Which of 11 crystals that contain iron has a formation energy of -1.480 eV/atom, within 0.080 eV/atom? The formation energy is calculated for one candidate at a time, with PBEsol in CP2K 2026.2.

The table lists the candidates with their known mean atomic mass.

| candidate | mean atomic mass (u) |
|---|---|
| K2FeO4 (Cmcm) | 28.29 |
| V2FeMo (Heusler) | 63.42 |
| AlFePtRh (Pmmm) | 95.20 |
| Ta4Fe4BiSb3 (P-43m) | 126.79 |
| La2AlFeO6 (P4/mmm) | 45.66 |
| FeCo2PdB4 (Pm) | 40.42 |
| Li2AlFeO4 (Pmn2_1) | 20.09 |
| Fe3O4 (Fd-3m) | 33.08 |
| Fe5Co2 (C2/m) | 56.73 |
| VFeP (half-Heusler) | 45.92 |
| VAlFe2 (Heusler) | 47.40 |

For crystals that contain iron, earlier results link a higher mean atomic mass with a higher formation energy in most cases. The choice of the next candidate followed this rule.

The search starts with FeCo2PdB4. The result is -0.316 eV/atom.

This exceeds the target. Li2AlFeO4 is chosen next, since its mean atomic mass of 20.09 u is lower. The result is -2.171 eV/atom.

By a linear estimate, the target lies at a mean atomic mass of about 27.66 u. The nearest candidate left is K2FeO4 (28.29 u). It gives -1.472 eV/atom.

This is the crystal that was looked for. No further crystals were checked.